This search looked for the biaxial strain in the (100) plane at which AlBN2 (P-4m2) had a maximum zone-centre phonon frequency without LO shift of 932 cm⁻¹, within 3 cm⁻¹. All runs used PBE in VASP. Runs were limited to -2, -1, 0, +1 and +2 %, and the answer was sought among these settings only.

The first run, at 0 %, gave 927 cm⁻¹.

Because the value was too low and one run could not tell the direction, the next run was placed at −2 %. It gave 953 cm⁻¹.

The target lay between the results at −2 % and 0 %, so the next run was made at −1 %, between the two. It gave 940 cm⁻¹.

The target of 932 cm⁻¹ lay between the results for −1 % and 0 %, but neither came within the tolerance. The closest was 0 %, with 927 cm⁻¹. A straight line between the two results reached the target at about −0.4 %.